To find out which biaxial strain in its plane brought the effective hole mass of CrMoO6 (single layer) to 1.005 mₑ (within 0.006 mₑ), I did a series of calculations in VASP 6.6.1 with LDA+U. The calculations could only be run at -1, -0.5, 0, +0.5 and +1 %.

At 0 %, the first result was 1.057 mₑ. The value was above the target, but a single run gave no direction, so I tried +1 % as well. That gave 1.131 mₑ. The last two runs, joined by a straight line, pointed to about -0.70 %. The closest setting I could use was -0.5 %, and it gave 1.028 mₑ. A linear estimate from the previous two points gave about -0.83 %. I ran the nearest available setting, -1 %, which gave 1.004 mₑ. With that run inside the tolerance, the search was complete after four runs.